Calculations with r2SCAN in VASP determine which biaxial strain in the (001) plane brings the density of CdCu2GeSe4 (I-42m) to 5.69 g/cm³, within 0.01 g/cm³. For this search, runs are limited to -3.6, -2.4, -1.2 and 0 %.

The first run, at 0 %, gives 5.64 g/cm³.

-1.2 % is chosen next because the value so far is too low and stretching a crystal usually lowers its density. It gives 5.69 g/cm³.

This meets the target of 5.69 g/cm³ within the tolerance, and the search is complete after two runs.